## Finding the pressure that gives Au (fcc) the wanted mean nearest-neighbour distance

At which pressure does the mean nearest-neighbour distance of Au (fcc) reach 2.843 Å, within 0.002 Å? I answer this question with EAM calculations in LAMMPS. The settings at which I am able to carry out runs are 0, 2, 4 and 8 GPa.

I start with a run at 0 GPa and obtain 2.885 Å. My result is too high at this point. Since pressure usually brings the atoms closer together, the next setting should be 2 GPa. It gives 2.874 Å.

From the last two runs, a straight line suggests about 7.6 GPa. I take 8 GPa, the nearest available setting, which gives 2.844 Å. The result is close enough to the target, so I end the search after three runs.